This search determines the pressure that brings the bulk modulus of KTaO3 (cubic perovskite) to 218.00 GPa, within 1.00 GPa. Calculations use PET-OMAD-S and are performed in UPET 0.3.1. Runs are available only at the following settings: 0, 2, 4 and 6 GPa.

Starting at 0 GPa, the result is 192.74 GPa. The first run used a setting at one end of the available range and gave a value below the target. Only settings on one side remain. The next run uses 4 GPa and gives 210.01 GPa. Assuming a linear dependence between the last two runs gives 5.9 GPa. The closest setting available, 6 GPa, yields 218.30 GPa. This meets the target within the tolerance, which concludes the search.

The table records each run in the sequence in which it was performed.

```
pressure (GPa)  bulk modulus (GPa)
0                           192.74
4                           210.01
6                           218.30
```